A crystal with a set longitudinal speed of sound, sought among crystals of two elements

A search is made among 13 crystals of two elements for a longitudinal speed of sound of 4.7 km/s, within 0.1 km/s. One candidate at a time is calculated, with SevenNet-0 in SevenNet 0.13.0.

Values of mean nearest-neighbour distance from earlier calculations are given for each candidate in the table below.

\begin{tabular}{lrr}
\hline
candidate & structure & mean nearest-neighbour distance (Å) \\
\hline
GaIr & CsCl type & 2.6544 \\
NaN3 & R-3m & 1.5253 \\
HfRu & CsCl type & 2.8124 \\
HfC & rock salt & 2.3251 \\
InPd & CsCl type & 2.8653 \\
SrS2 & I4/mcm & 2.4509 \\
ZnTe & P6\_422 & 2.7198 \\
NbMo3 & P-1 & 2.7189 \\
Mg2Ge & antifluorite & 2.7789 \\
Co3Cu5 & P2/m & 2.4813 \\
VAg3 & Cu3Au type & 2.8998 \\
NiAs2 & Pa-3 & 2.4033 \\
V2Co & I4/mcm & 2.4057 \\
\hline
\end{tabular}

Previous results for crystals of two elements indicate that a larger mean nearest-neighbour distance mostly comes with a lower longitudinal speed of sound. Candidates were chosen with this in mind.

A first calculation, for HfC, gives 6.0 km/s.

Too high. Next comes VAg3, whose mean nearest-neighbour distance is larger (2.8998 Å). Result: 4.0 km/s.

A straight line through the last two results puts the target at a mean nearest-neighbour distance of about 2.6987 Å. Of those left, NbMo3 comes nearest (2.7189 Å) and gives 5.5 km/s.

The last two results, joined by a straight line, point to a mean nearest-neighbour distance of about 2.8154 Å. Nearest among those left is HfRu (2.8124 Å), which gives 4.2 km/s.

A straight line through the last two points meets the target at a mean nearest-neighbour distance of about 2.7764 Å. Mg2Ge is taken as nearest, at 2.7789 Å, and gives 4.9 km/s.

No crystal was found after five runs. A mean nearest-neighbour distance between 2.7789 Å and 2.8124 Å is indicated by the results and by the rule that guided the search. No untried candidate lies in this interval. The nearest value obtained was 4.9 km/s, for Mg2Ge.